### Finding the share of N replaced by C that gives HfN (rock salt) a set density

This section looks at the density of HfN (rock salt). We look for the share of N replaced by C where it equals 12.84 g/cm³, within 0.06 g/cm³. All runs use SevenNet-0 in SevenNet. The runs are limited to 0, 25, 50, 75 and 100 %.

We begin with a run at 100 %. It gives 12.58 g/cm³.

The search started at one end of the range, and the result was too low. That leaves only the settings on one side. I chose 75 % for the next run. The result was 12.85 g/cm³.

That is close enough to the target of 12.84 g/cm³. The search stops here.

Between the runs, interpolation gives about 75.9 % for exactly 12.84 g/cm³.